# Looking for the right band gap among crystals that contain phosphorus

Which of these 9 crystals that contain phosphorus has a band gap of 1.1 eV, within 0.1 eV? We find out by calculating band gap for one candidate after another with PBEsol in CP2K. For the structures, we started from ones relaxed with r2SCAN+D3(BJ).

For guidance, this is the known mean atomic mass of each candidate:

```
candidate  structure  mean atomic mass (u)
PH2C8SF3         P-1                 14.54
AlPO4          I-42m                 20.33
AlPSe4          I222                 62.31
NbPS4             Cm                 42.02
PH2SeC8F3        P-1                 17.67
AlPTe4          I222                 94.73
PTeH2C8F3        P-1                 20.91
AlPS4           I222                 31.03
PH2C8OF3         P-1                 13.47
```

So to pick the next candidate, we lean on what earlier results show for crystals that contain phosphorus: those with a higher mean atomic mass mostly have a smaller band gap.

First up is AlPO4: 4.8 eV. The value being too high, the search turns to AlPSe4, which has a higher mean atomic mass (62.31 u). Its calculated value is 1.2 eV. This one meets the target of 1.1 eV within the tolerance, which makes it the crystal we were after.